For AuPdSn8 (C222), the question is which biaxial strain in the (001) plane brings the in-plane stress to 0.872 GPa within 0.200 GPa. Calculations with PBE in GPAW 26.7.0 were used to find out. It should be said that runs could only be carried out at -2, -1, +1 and +2 %, and no intermediate settings were considered.

At +2 %, the first calculation gives 1.567 GPa.

It is known that more stretching needs more tensile stress. As the result up to this point was too high, this pointed towards -1 %, which gave -1.064 GPa.

The last two runs, joined by a straight line, point to about +1.2 %. At +1 %, the closest setting to that, the value is 0.818 GPa.

This lies close enough to the target of 0.872 GPa, and the search was therefore stopped after three runs.

The runs are set out below in the order they were done.

| strain (%) | in-plane stress (GPa) |
|---|---|
| 2 | 1.567 |
| -1 | -1.064 |
| 1 | 0.818 |